# Searching crystals of the CsCl type for a wanted maximum zone-centre phonon frequency without LO shift

Goal: among 15 crystals of the CsCl type, one with a maximum zone-centre phonon frequency without LO shift of 74.5 cm⁻¹, within 8.0 cm⁻¹. I run SevenNet-0 in SevenNet on the candidates one after the other. Listing the volume per atom of each candidate, taken from calculations done before:

| candidate | volume per atom (Å³) |
|---|---|
| TiMo | 15.8 |
| AlRu | 13.6 |
| AlCo | 11.6 |
| NiSi | 11.6 |
| BaCa | 52.0 |
| LaSm | 35.6 |
| NiSn | 16.3 |
| CoSi | 10.8 |
| RuSi | 12.7 |
| RuGe | 14.3 |
| ZnCu | 13.0 |
| FeRh | 13.7 |
| NiGe | 12.8 |
| NbRu | 16.2 |
| MnNi | 12.4 |

From what I have seen before for crystals of the CsCl type, the maximum zone-centre phonon frequency without LO shift tends to fall as the volume per atom rises. I pick candidates on that basis.

The first candidate is NiSi, and its maximum zone-centre phonon frequency without LO shift comes out as 271.6 cm⁻¹. Too high. I moved to LaSm, whose volume per atom is larger (35.6 Å³), and got 67.4 cm⁻¹. This is within tolerance, so the search ends here after two runs.